I want to find the thickness of a film with (001) faces at which TiO2 (I4_1/amd) has an electron affinity of 4.35 eV, to within 0.02 eV. The runs use PBE in GPAW. The setup allows runs at 4.9, 7.3, 9.7 and 12.1 Å, with no settings in between or beyond these.

Starting at 7.3 Å, the calculation gives 4.69 eV.

That is higher than wanted. A second run at 4.9 Å, to find the direction, gives 4.34 eV. This lies within the tolerance of the target, so the search ends here.